Adjusting the pressure to bring AlN (wurtzite) to a target maximum zone-centre phonon frequency without LO shift

At what pressure does the maximum zone-centre phonon frequency without LO shift of AlN (wurtzite) reach 722.63 cm⁻¹, within 2.00 cm⁻¹? To be settled by PBE calculations in VASP 6.6.1. Possible settings for the runs: 0, 2, 4 and 8 GPa only.

Starting at 0 GPa gives 708.05 cm⁻¹.
A value below the target at the end of the range leaves only one direction open. The run with 2 GPa comes next and gives 716.03 cm⁻¹.
From a linear estimate the target lies at about 3.7 GPa. The run at 4 GPa, as near as is available, gives 723.84 cm⁻¹.
723.84 cm⁻¹ at 4 GPa meets the target of 722.63 cm⁻¹. Done in three runs.